The volume per atom of Sc4GeSnTe8 (C222) should come to 29.9 Å³, give or take 0.1 Å³. We vary the biaxial strain in the (001) plane and compute the volume per atom with PET-OMAD-S in UPET. Calculations exist for 0, +1, +2 and +3 % and for no other settings.

Starting at 0 % yields 28.9 Å³. The current value is too low, and stretching a crystal usually gives it more volume. We therefore try +1 % and get 29.3 Å³. Right direction, but too short. We continue to +3 % and get 30.0 Å³. The run at +3 % gives 30.0 Å³, which meets the target of 29.9 Å³. In all, three runs were needed.